Strain along [001] under uniaxial stress required for a target volume per atom in Ca3Cu2Cl2O4 (I4/mmm)

The question was at which strain along [001] under uniaxial stress the volume per atom of Ca3Cu2Cl2O4 (I4/mmm) reached 14.597 Å³, within 0.030 Å³. It was answered with PET-OMat-S calculations in UPET. Runs were available for -2.4, -1.2, 0, +1.2 and +2.4 %, and only for these.

The run at -1.2 % came first and yielded 14.739 Å³. It is known that stretching a crystal usually gives it more volume. With the value too high, -2.4 % was chosen next and gave 14.600 Å³. With this the target of 14.597 Å³ was met within the tolerance, and the search stopped.